The goal is a surface energy of 1.823 J/m² for WMoSi2Ge2 (C2/m), give or take 0.008 J/m². The question is what thickness of a film with (100) faces gets there. We use PBE calculations in SIESTA to find out. Runs were possible at a fixed set of settings only. These were 4, 8.1, 12.1 and 16.2 Å.

A first calculation at 16.2 Å gives 1.867 J/m². The search began at an extreme setting. The result came out too high. Only settings on one side can bring it down, so 8.1 Å is next. The new value is 1.821 J/m². The value is within the tolerance. No further runs are needed.